We are looking for a crystal with a band gap of 0.598 eV, within 0.080 eV, among 14 crystals that contain sulfur. The band gap of each candidate is calculated with PBEsol+D3 in SIESTA, one by one.

From previous calculations, the candidates have these values of formation energy:

```
candidate,structure,formation energy (eV/atom)
NaHS,P2_1/m,-0.851
Hg4Te3S,Pmm2,-0.133
Cd4Te3S,Pmm2,-0.356
In4Se3S,P2_1,-0.582
Ga2SeS,P6_3mc,-0.672
Sb4Te5S,Pm,-0.156
Ga4Se3S,P3m1,-0.641
Mg5ZnS6,Cmmm,-1.551
In2HgS4,I-4,-0.639
Cu2HgSiSe2S2,Fmm2,-0.351
AlAgS2,I-42d,-0.877
Cd6SeS5,P31m,-0.691
Cd4TeS3,P3m1,-0.588
Na4Ag4Te2SeS,I4mm,-0.578
```

Past results for crystals that contain sulfur point the way, since a higher formation energy in these crystals has mostly come with a smaller band gap. We start with Sb4Te5S, which comes out at 0.000 eV. That is too low, so the next pick has a lower formation energy: Cd4Te3S, at -0.356 eV/atom. It gives 0.618 eV. After two runs, Cd4Te3S hits the target with 0.618 eV.